To find a crystal with a mean nearest-neighbour distance of 2.347 Å (tolerance 0.020 Å) among 9 crystals that contain arsenic, we calculated candidates individually with r2SCAN+D4 in the unnamed code.

For every candidate, the mean atomic mass is available beforehand, as listed below.

```
candidate      structure  mean atomic mass (u)
Li4AsH            I4_1/a                    17
AlGaAsP               Cm                    51
AlGa3As2P2            Cm                    56
Ga8As4P3N            R3m                    60
CuAgAs2Se2        Pmn2_1                    80
AsH4F             P6_3mc                    16
Mg5CdAs4           P-42m                    53
Ga2AsP            P2_1/m                    61
Al2In4SbAs3P2         P1                    77
```

Earlier results for crystals that contain arsenic show that those with a higher mean atomic mass mostly have a larger mean nearest-neighbour distance, and this trend guided the choice of candidates. With Al2In4SbAs3P2 as the first candidate, the mean nearest-neighbour distance is 2.485 Å. With the value above the target, we turned to Ga2AsP, whose mean atomic mass is lower at 61 u, giving 2.347 Å. No other candidates were needed, because this crystal meets the target of 2.347 Å within the tolerance.